The target is a minimum direct gap of 1.4 eV, within 0.1 eV. There are 10 crystals that contain lead to choose from. Each is calculated in turn with LDA in GPAW. The crystal structures were relaxed beforehand with another method, PBEsol. The candidates and their known mean atomic masses are listed below.

| candidate | structure | mean atomic mass (u) |
|---|---|---|
| Cd5PbSe4S2 | Cm | 95.8 |
| Pb2SeS | P-3m1 | 131.4 |
| ZrTi2Pb3O9 | P4mm | 63.5 |
| BaPbC2S2N2Cl2 | Pm | 53.2 |
| Sr2TiPbO6 | P4mm | 52.6 |
| MgPbS2 | Pmmn | 73.9 |
| SrHfTiPbO6 | Pmm2 | 61.7 |
| Pb3SeS2 | Immm | 127.4 |
| BaSn2PbO6 | P4/mmm | 67.8 |
| HfTiPb2O6 | P4/mmm | 73.7 |

Among crystals that contain lead, a higher mean atomic mass mostly goes with a smaller minimum direct gap. This follows from earlier results and guides the search.

SrHfTiPbO6 is the first candidate. It gives 2.8 eV. This is too high, so the next candidate has a higher mean atomic mass: Pb3SeS2, with 127.4 u. It gives 0.2 eV. A linear estimate from the last two results gives a mean atomic mass of about 97.1 u. The closest remaining candidate is Cd5PbSe4S2, at 95.8 u. It gives 1.2 eV. This is under the target. Next is MgPbS2, with a lower mean atomic mass of 73.9 u. The result is 1.4 eV. This matches the target of 1.4 eV. The search stops with this crystal.